The target is an effective electron mass of 2.0 mₑ, within 0.1 mₑ, among 11 crystals of three elements. We evaluate the candidates singly with PW91 in GPAW 26.7.0. The following table collects the band gap of the candidates, taken from earlier calculations.

| candidate | band gap (eV) |
|---|---|
| MgSnN2 (I-42d) | 1.0 |
| Al2AsP (R3m) | 1.4 |
| Mg6As3P (R-3m) | 0.6 |
| BaLiF3 (cubic perovskite) | 6.6 |
| ZnCdTe2 (P-4m2) | 0.7 |
| TiSiO4 (F-43m) | 4.0 |
| Ga4As3P (Pc) | 0.4 |
| BaMgS2 (R-3m) | 2.0 |
| NaTaO3 (R-3) | 4.6 |
| Ga3As2P (I-4m2) | 0.5 |
| LaH2F (P6/mmm) | 2.5 |

Among crystals of three elements, a larger band gap mostly goes with a larger effective electron mass, according to earlier results. The search uses this to pick the next candidate. The search starts with BaMgS2 and yields 0.5 mₑ. The result falls short of the target. We therefore pick NaTaO3, whose band gap is larger at 4.6 eV, and obtain 2.2 mₑ. From a linear estimate, the target lies at a band gap of about 4.3 eV. Among the candidates left, TiSiO4 is closest with 4.0 eV, giving 3.9 mₑ. The rule of thumb fails for TiSiO4, whose result moves away from the target, showing that the band gap does not settle everything. The search proceeds. Since the value lies above the target, we choose a smaller band gap and calculate LaH2F (2.5 eV), which gives 1.9 mₑ. With this result the search finds its crystal and stops after four runs.